Our question concerns GaAs (zinc blende): which share of Ga replaced by Al yields a density of 5.0 g/cm³ within 0.1 g/cm³? We proceed by running GFN1-xTB calculations in tblite. Since calculations could be done at 0, 25, 50, 75 and 100 % only, the question must be answered among these values.

The search opens with a run at 50 %, which gives 4.5 g/cm³. The value is below the target. With only one point we cannot tell the direction, so we try 75 % as well, which gives 4.2 g/cm³.

From a straight line through the two latest points, the target should lie at roughly 8 %. A run at 0 %, the nearest setting to this, yields 5.0 g/cm³. The run at 0 % gives 5.0 g/cm³ and so meets the target. In total we needed three runs.